Among 14 crystals of three elements, we look for a static permittivity of 7.5, within 0.7. One candidate at a time, PBE calculations in Quantum ESPRESSO 7.5 give the static permittivity.

The following table gives the band gap of the candidates, taken from earlier calculations.

```
candidate	structure	band gap (eV)
SnCO4	I-4	2.61
AlB3N4	P-43m	3.60
Na4BrCl3	Pm-3m	4.70
NaNO3	R-3c	3.00
Y3InN4	C2/m	1.08
BaSb2O6	P-31m	2.84
CaMgF4	Cmmm	6.73
TiPtSi	half-Heusler	0.88
CsNaTe	P4/nmm	1.98
Y2SeO2	P-3m1	2.16
Si3SnC4	P-43m	1.76
Al3BP4	P-43m	1.05
KNa3Te2	P-4m2	1.98
Ca3PbF8	Pm-3m	5.09
```

We choose candidates using a trend from earlier results for crystals of three elements: where the band gap is larger, the static permittivity is mostly lower.

The first candidate is TiPtSi, and its static permittivity comes out as 23.5.

This is too high, so we move to a crystal with a larger band gap: NaNO3, with 3.00 eV. It gives 5.0.

From the last two points, a straight line gave about 2.71 eV for the band gap at the target. SnCO4, with 2.61 eV, was nearest among those left and gave 7.6.

That makes this crystal the one we want, and we stop here.